For Al (fcc), the strain along [110] under uniaxial stress is to be found at which the volume per atom equals 16.23 Å³ within 0.01 Å³. Runs are made with PBEsol in the unnamed plane-wave code. Runs are limited to the following settings: -1, -0.5, 0, +0.5 and +1 %.

The initial run is carried out at 0 % and gives 16.18 Å³. The current value being too low, the next setting is taken on the side indicated by the fact that stretching a crystal usually gives it more volume. At +1 %, 16.27 Å³ is found. From a straight line through the two latest points, the target is expected at about +0.56 %. A run at +0.5 %, the nearest possible setting, gives 16.23 Å³. The result agrees with the target, 16.23 Å³, to within the tolerance. The search is therefore stopped.